Finding a suitable minimum direct gap among crystals of two elements

The aim is to find, among 12 crystals of two elements, a crystal with a minimum direct gap of 2.06 eV, allowing 0.20 eV. Calculations with PBE+D3(BJ) in VASP 6.6.1 are done for one candidate after another. Structural relaxation had been carried out beforehand with PBE, and these structures were used without change.

We start from the mean atomic mass of the candidates, which is known and listed here.

| candidate | structure | mean atomic mass (u) |
|---|---|---|
| ZnS | P6_3mc | 48.72 |
| Ga2O3 | R-3c | 37.49 |
| CaF2 | P4/mmm | 26.02 |
| MgS | P3m1 | 28.18 |
| CsBi | P2_1/c | 170.94 |
| Mg3P2 | Ia-3 | 26.97 |
| MgO | rock salt | 20.15 |
| CaF2 | Pmc2_1 | 26.02 |
| SiO2 | C2 | 20.03 |
| Zn3P2 | Ia-3 | 51.62 |
| CdS | wurtzite | 72.23 |
| CuCl | zinc blende | 49.50 |

Within crystals of two elements, earlier results link a higher mean atomic mass to a smaller minimum direct gap in most cases, which offers a guide for the search.

The first candidate is MgO, and its minimum direct gap comes out as 4.43 eV. This is too high, so a crystal with a higher mean atomic mass is chosen next: CdS, with a mean atomic mass of 72.23 u. It gives 1.10 eV. A linear estimate from the last two results suggests a mean atomic mass near 57.22 u. The closest remaining candidate is Zn3P2, with 51.62 u, which yields 0.36 eV. Against the guiding tendency, Zn3P2 ends up further from the target, a reminder that the mean atomic mass is not all that counts. We carry on. As the value is too low, the next candidate should have a lower mean atomic mass. For CaF2 (P4/mmm), with 26.02 u, the calculation gives 5.74 eV. Fitting a straight line to the last two results places the target at a mean atomic mass of about 43.53 u. Among those left, ZnS with 48.72 u comes closest, and the calculation returns 2.03 eV. That crystal meets the target within the tolerance, so the search concludes here, having taken five runs.